This search aims to find the thickness of a film with (001) faces at which ScN (rock salt) attains a mean nearest-neighbour distance of 2.205 Å, to within 0.004 Å, using PBEsol calculations in VASP 6.6.1. Only the settings 4.5, 8.9, 13.4 and 17.9 Å were available for the calculations, and any answer must be drawn from them.

Starting at 8.9 Å, the calculation returns 2.175 Å. That value falls short of the target, but one run alone does not tell which way to move, so we add a run at 13.4 Å, which gives 2.195 Å. Continuing in the same direction, a run at 17.9 Å gives 2.206 Å, since the last step had not gone far enough. That is close enough to the target of 2.205 Å, and the search is complete after three runs.

Each run described in this section appears in the table below, arranged in the order in which it was made.

```json
[
  {"thickness (Å)": 8.9, "mean nearest-neighbour distance (Å)": 2.175},
  {"thickness (Å)": 13.4, "mean nearest-neighbour distance (Å)": 2.195},
  {"thickness (Å)": 17.9, "mean nearest-neighbour distance (Å)": 2.206}
]
```